Which of 10 crystals that contain phosphorus has an effective electron mass of 0.04 mₑ, within 0.01 mₑ? Candidates are calculated one at a time with optB86b-vdW in VASP.

Previous calculations give the minimum direct gap of all candidates. They are shown in the following table.

| candidate | structure | minimum direct gap (eV) |
|---|---|---|
| B2PN | P-6m2 | 0.50 |
| AlBSbP | P3m1 | 1.13 |
| Li6AsP | P-6m2 | 2.10 |
| GaBPN | P-6m2 | 0.88 |
| GeSnP2 | R3m | 0.88 |
| InBPN | P-6m2 | 0.86 |
| Be2SiSnP4 | I-4 | 1.29 |
| AlBPN | P-6m2 | 0.83 |
| InP | zinc blende | 0.46 |
| MgSiAsP | I2_12_12_1 | 1.24 |

We rely on a trend found in earlier results for crystals that contain phosphorus. A larger minimum direct gap there mostly comes with a larger effective electron mass. This trend informs which candidate to try.

Candidate 1 is GaBPN. Its effective electron mass is 0.24 mₑ. The result is above the target. A smaller minimum direct gap is chosen next: InP, with 0.46 eV, which gives 0.04 mₑ. The crystal therefore meets the target. No further candidates were examined.